We look for the share of Zr replaced by Hf that gives ZrN (rock salt) a longitudinal speed of sound of 6.20 km/s, within 0.08 km/s, using PET-OMAD-S calculations in UPET. The available runs cover 0, 25, 50, 75 and 100 % and nothing in between.

The first run, at 0 %, gives 7.51 km/s. An extreme setting was tried first, and the result was too high. The settings on the far side of it do not exist, so the search turns to 25 %. This run gives 6.95 km/s. A linear estimate from the last two results points to about 58 %. We run the nearest available setting, 50 %, and get 6.48 km/s. A linear estimate based on the last two runs lands at about 65 %, so the next run uses 75 %, the nearest available setting. It gives 6.16 km/s. With the target reached within the tolerance, no further runs are needed. In total the search took four runs.

For reference, the runs appear below in the sequence in which they were made.

```
share replaced (%)  longitudinal speed of sound (km/s)
0                                                 7.51
25                                                6.95
50                                                6.48
75                                                6.16
```